Finding among crystals of space group P6/mmm a crystal with a target maximum zone-centre phonon frequency without LO shift

We searched among 10 crystals of space group P6/mmm for one with a maximum zone-centre phonon frequency without LO shift of 242.92 cm⁻¹, within 30.00 cm⁻¹, calculating the maximum zone-centre phonon frequency without LO shift of one candidate at a time with PET-OMat-S in UPET 0.3.1. The mean nearest-neighbour distance of each candidate was already known from earlier calculations and is listed below.

```
candidate  mean nearest-neighbour distance (Å)
VB2                                      1.920
LiPt3B                                   2.269
Mg2Bi                                    3.123
NbB2                                     2.018
MgGa6Co6                                 2.505
CaZrCo10                                 2.476
CaHfPd10                                 2.710
TaB2                                     2.009
VP2                                      2.469
WTeO6                                    1.930
```

The choice was guided by earlier results for crystals of space group P6/mmm: among them, a larger mean nearest-neighbour distance mostly came with a lower maximum zone-centre phonon frequency without LO shift. A first run was made for TaB2, giving 775.49 cm⁻¹. Since the last result was too high, a candidate with a larger mean nearest-neighbour distance was taken. For CaHfPd10 (2.710 Å), 308.01 cm⁻¹ was obtained. The last value exceeded the target, so Mg2Bi, with its larger mean nearest-neighbour distance of 3.123 Å, was calculated next, giving 227.12 cm⁻¹. The value was close enough to 242.92 cm⁻¹, and the search stopped with this crystal.